### Finding the thickness of a hydrogen-capped film with (10-10) faces that gives SiGe (wurtzite) the right electron affinity

The question is which thickness of a hydrogen-capped film with (10-10) faces gives SiGe (wurtzite) an electron affinity of 3.641 eV, within a tolerance of 0.008 eV. Each step is a calculation with PBEsol, carried out in VASP 6.6.1. Runs are available at 6.8, 10.2, 13.6 and 16.9 Å and at no other settings.

A first calculation at 6.8 Å yields 3.558 eV. The search began at the edge of the range, where the result turned out too low. That narrowed the options to settings on one side only, and the following run, with 10.2 Å, gives 3.639 eV. That falls inside the tolerance, which brings the search to a close.